Of 11 films with (11-20) faces, which reaches an ionisation energy of 4.314 eV, within 0.080 eV? Calculations with PBE in SIESTA answer this, one candidate at a time. All calculations used structures relaxed earlier with PBEsol. The table gives the band gap of every candidate from earlier calculations.

| candidate | crystal structure | film | band gap (eV) |
|---|---|---|---|
| Al4C3(11-20) | R-3m | 8.3 Å | 0.951 |
| MgZnTe2(11-20) | R3m | 8.8 Å | 2.413 |
| Sc2O3(11-20) | R-3 | 5.4 Å | 3.627 |
| Pb5Te4Se(11-20) | R-3m | 9.0 Å | 0.934 |
| YAl2InN4(11-20) | R3m | 6.3 Å | 0.550 |
| BiSb(11-20) | R3m | 13.3 Å | 0.227 |
| Zn3CdHgS5(11-20) | R3m | 7.8 Å | 2.132 |
| Sc3InN4(11-20) | R-3m | 6.4 Å | 0.963 |
| Al2Ga4SbAsP4(11-20) | – | 8 Å, As at the surface | 1.003 |
| SiGe(11-20) | R-3m | 7.9 Å, H-capped | 1.277 |
| GaInS3(11-20) | R3c | 9.5 Å | 1.059 |

For films with (11-20) faces, earlier results link a larger band gap to a higher ionisation energy in most cases. The choice follows this rule.

Starting with Al2Ga4SbAsP4(11-20) gives an ionisation energy of 5.019 eV. The value lies above the target, so BiSb(11-20) is chosen for its smaller band gap, 0.227 eV. It yields 4.296 eV. The result is within the tolerance. This crystal is the one sought, found after two runs.